Screening crystals of space group P2_1/c that contain oxygen for a given volume per atom

Among 11 crystals of space group P2_1/c that contain oxygen, a crystal with a volume per atom of 17.25 Å³ is sought, with a tolerance of 0.30 Å³. Each candidate is calculated in turn, using MACE-MPA-0+D3(BJ) in MACE 0.3.16. The candidates and their known mean atomic masses are listed below.

```
candidate  mean atomic mass (u)
Ba2TaBiO6                  76.1
Sn5O6                      62.7
ZrO2                       41.1
Y2ZrHgO6                   56.6
Ca2SiO4                    24.6
TiO2                       26.6
Sb2O3                      58.3
HfO2                       70.2
TeSeO6                     37.8
HfTiO4                     48.4
ZrSiO4                     30.6
```

Earlier results for crystals of space group P2_1/c that contain oxygen show that those with a higher mean atomic mass mostly have a larger volume per atom. This guides the choice of candidates.

The search starts with Sn5O6, which gives 17.71 Å³. Since the result is too high, Sb2O3 is chosen next for its lower mean atomic mass of 58.3 u. It yields 17.11 Å³. With this result, the target of 17.25 Å³ is met within the tolerance. The crystal sought has thus been found.